Formation energy of crystals that contain niobium: search for a target value

The aim is a crystal among 11 crystals that contain niobium whose formation energy is −0.824 eV/atom, within 0.090 eV/atom. The formation energy is obtained with PBE in ABINIT 10.8.3 for one candidate after another. Known values of the mean atomic mass for all candidates are given below.

| candidate | structure | mean atomic mass (u) |
|---|---|---|
| Zr4Nb2N3 | C2/m | 65.86 |
| KNbO3 | P4mm | 36.00 |
| CsNbO3 | Amm2 | 54.76 |
| KNbO3 | R3m | 36.00 |
| Zr4HfTi2NbSi8 | Pm | 59.79 |
| TiTaNbAl9 | Fmm2 | 47.05 |
| CsNbO3 | cubic perovskite | 54.76 |
| Li2TaNbO6 | R3 | 38.37 |
| TaNbB2O8 | I-4m2 | 35.29 |
| TaNbO5 | Pmc2_1 | 50.55 |
| NbMo3 | Cmmm | 95.19 |

Among crystals that contain niobium, a higher mean atomic mass has mostly gone with a higher formation energy in earlier results. The search uses this to pick the next candidate.

1. The first candidate is TaNbO5, with a formation energy of −2.696 eV/atom.
2. The result falls short of the target. NbMo3, whose mean atomic mass is higher at 95.19 u, follows and gives −0.056 eV/atom.
3. This is too high, so a crystal with a lower mean atomic mass is next: Zr4HfTi2NbSi8, at 59.79 u. It gives −0.825 eV/atom.

This crystal meets the target of −0.824 eV/atom, so the search stops here.